Formation energy as a selection criterion within crystals that contain arsenic

The question here is which of 12 crystals that contain arsenic has a formation energy of -0.35 eV/atom, within 0.05 eV/atom. The formation energy was calculated with PBEsol in VASP, for one candidate at a time.

We list below the mean atomic mass of all candidates, which is known beforehand.

```
candidate,structure,mean atomic mass (u)
Ga2InAsP2,Cm,65.19
Mg10ZnAs,Amm2,31.95
LaZn2InAs,P4/nmm,91.88
KCdAs,P4/nmm,75.48
Fe2BiAsO6,R3,49.16
NaAs3H2O9,P-1,26.25
Al3GaIn4As8,I-4m2,75.58
Li5ZrAs2N,P4/mmm,32.20
AlIn2BiAs2,Cm,102.57
Mg4As2Te,P4/mmm,53.52
Mn3Cu3Sb2As,P3m1,74.88
WAs2,Pa-3,111.23
```

Among crystals that contain arsenic, a higher mean atomic mass mostly goes with a higher formation energy, according to earlier results. This guides which candidate to try next.

1. Starting with Li5ZrAs2N, we obtain a formation energy of -0.79 eV/atom.
2. The result falls short of the target, which points to a crystal with a higher mean atomic mass. For Mg4As2Te, with 53.52 u, the value is -0.33 eV/atom.

This crystal is the one we were looking for, and the search ends here.